## Finding the right strain along [001] under uniaxial stress for a chosen volume per atom in HfTaN2 (Amm2)

At which strain along [001] under uniaxial stress does the volume per atom of HfTaN2 (Amm2) reach 10.94 Å³, within 0.01 Å³? Calculations with PBEsol in the unnamed code can answer this. Runs were possible at a fixed set of settings only. These were 0, +1, +2 and +3 %.

A first calculation at 0 % gives 10.88 Å³.

The search tries +1 % next and gets 10.94 Å³. The reason for this choice is simple. The value was too low, and stretching a crystal usually gives it more volume. The target is reached, and the search ends after two runs.